Out of 12 crystals that contain silicon, I looked for one with a minimum direct gap of 5.5 eV, within 0.1 eV. Each candidate was calculated in turn using LDA in Quantum ESPRESSO. All structures had first been relaxed with PBEsol, and these relaxed structures were then used for the calculations.

For each candidate, the known mean atomic mass is shown in the table below.

```
candidate       structure  mean atomic mass (u)
SiO2               P6_222                  20.0
SiGe2               P-3m1                  57.8
CdAg2SiS4           I-42m                  60.6
SiC                P6_3mc                  20.0
SiC              wurtzite                  20.0
Si5GeN8             F-43m                  23.2
TiSi3C4             P-4m2                  22.5
Zr2SiGeO8            Cmm2                  34.3
SrCaSi               Pnma                  51.9
Sr3TaIn3Si2O14       P321                  46.5
SiGe                   Cm                  50.4
Si3Ge3N8               Pm                  29.6
```

Previous results indicate that, for crystals that contain silicon, those with a higher mean atomic mass tend to have a smaller minimum direct gap. I used this to select the candidates.

1. The first candidate is CdAg2SiS4, and its minimum direct gap comes out as 0.9 eV.
2. Since the result is too low, I moved to SiO2, whose mean atomic mass is lower at 20.0 u, and this gives 5.5 eV.

As this falls within the tolerance, this crystal is the one sought, and no further crystals were examined.